Sought: the biaxial strain in the plane normal to [001] that gives SiO2 (P3_221) a volume per atom of 12.06 Å³, within 0.02 Å³. All runs were made with LDA in the unnamed code. No settings other than -2.25, -1.5, -0.75 and 0 % were considered in the calculations.

The value obtained in the first run, at 0 %, is 12.22 Å³. The next run used -1.5 %, which gave 11.90 Å³. This setting was chosen on the side indicated by physics, since stretching a crystal usually gives it more volume and the preceding value was too high. A straight line through the last two runs reaches the target at about -0.75 %. The nearest available setting is -0.75 %, which gives 12.06 Å³. The target 12.06 Å³ is thereby reached within the tolerance, and no further runs were made.